Finding the strain along [110] under uniaxial stress at which AlN (rock salt) reaches a set density

For AlN (rock salt), find the strain along [110] under uniaxial stress at which the density comes to 4.22 g/cm³ within 0.01 g/cm³. Each run is a calculation with PET-MAD-S 1.6 in UPET. Only the following settings are available: -3, -2, -1 and 0 %.

A first calculation at -2 % yields 4.19 g/cm³.

Here the value is too low. It is known that stretching a crystal usually lowers its density, so -3 % is chosen next. The run gives 4.22 g/cm³.

That result is close enough to the target of 4.22 g/cm³, and the search stops after two runs.